Search over share of Se replaced by S for a prescribed maximum atomic spin moment in MnPSe3 (single layer)

Calculations with PBE in GPAW 26.7.0 were used to find the share of Se replaced by S that brings the maximum atomic spin moment of MnPSe3 (single layer) to 3.972 μB within 0.008 μB. All crystal structures were relaxed beforehand with PBEsol. The computed settings are restricted to 0, 16.7, 66.7, 83.3 and 100 %.

Starting at 83.3 %, the calculation gives 4.056 μB.

As the value is above the target and its dependence on the setting is not yet known, a further run was made at 66.7 %, yielding 3.972 μB. This meets the target within the tolerance, so the search terminates.